Searching crystals of space group Cm that contain arsenic for a target formation energy

Looking among 8 crystals of space group Cm that contain arsenic for a formation energy of -0.113 eV/atom within 0.009 eV/atom. Formation energy is calculated for one candidate at a time, with MACE-MPA-0+D3(BJ) in MACE.

Earlier calculations give the mean nearest-neighbour distance of each candidate:

| candidate | mean nearest-neighbour distance (Å) |
|---|---|
| Al2GaSbAs2 | 2.48 |
| Ga3In3Sb4As2 | 2.61 |
| LiAsSe2 | 2.47 |
| Al3Ga2Sb2As3 | 2.49 |
| Ga2InSb2As | 2.57 |
| Ga6SbAsP4 | 2.39 |
| AlGa3In2As6 | 2.48 |
| Ga3In3AsP5 | 2.42 |

For crystals of space group Cm that contain arsenic, earlier results link a larger mean nearest-neighbour distance mostly to a higher formation energy, which guides the next choice. The first candidate, Al2GaSbAs2, gives -0.270 eV/atom. The value lies below the target, and a candidate with a larger mean nearest-neighbour distance is taken: Ga2InSb2As (2.57 Å), which gives -0.114 eV/atom. It is within tolerance, so this is the crystal sought.